Tuning the minimum direct gap of GaInP2 (P3m1) by biaxial strain in the (0001) plane

Question: at which biaxial strain in the (0001) plane does the minimum direct gap of GaInP2 (P3m1) reach 0.67 eV, within 0.01 eV? Calculations with AM05 in VASP 6.6.1 answer it. The crystal structures were relaxed beforehand with a different method, r2SCAN. Runs can be made only at -1.5, -0.75, 0, +0.75 and +1.5 %. Settings in between cannot be run.

The search begins at 0 %, with a result of 0.64 eV. The result is below the target. To find the direction, a second run is made at −1.5 %. Result: 0.73 eV. The last two runs define a straight line. It hits the target near −0.50 %. The run at −0.75 %, the nearest setting, gives 0.69 eV. No setting reaches 0.67 eV within the tolerance. The two neighbouring settings −0.75 % and 0 % give results on either side of it. Of these, −0.75 % is closer, with 0.69 eV. Drawing a straight line between the results gives roughly −0.45 %.